**Tuning the minimum direct gap of SiO2 (rutile) by strain along [110] under uniaxial stress**

The aim is to find the strain along [110] under uniaxial stress at which the minimum direct gap of SiO2 (rutile) reaches 6.33 eV, within 0.02 eV. Calculations with r2SCAN+rVV10 in VASP 6.6.1 answer this. Only the settings -2, -1, 0, +1 and +2 % were available for the runs.

At 0 %, the calculation yields 6.54 eV. The value is too high. A single run cannot show the trend, so we also run at -2 %. That gives 6.71 eV. A linear estimate from the last two points puts the target near +2.5 %. We run at +2 %, the closest setting available. The result is 6.33 eV. This value meets the target of 6.33 eV within the tolerance. The search is complete.